At which uniaxial strain along z does the band gap of SiC (wurtzite) come to 2.00 eV, to within 0.01 eV? This is answered here by LDA calculations using the unnamed code. Only the settings 0, +0.6, +1.2, +1.8, +2.4 and +3 % can be used for runs.

The initial run is carried out at 0 % and gives 2.13 eV. At the outermost setting used in the first run, the value came out too high, which leaves only the settings on one side. Of these, +0.6 % is taken next and gives 2.10 eV. On a straight line through the last two results the target lies near +2.60 %. This is approximated by +2.4 %, which gives 2.01 eV. The result agrees with the target, 2.00 eV, to within the tolerance. The search is therefore stopped.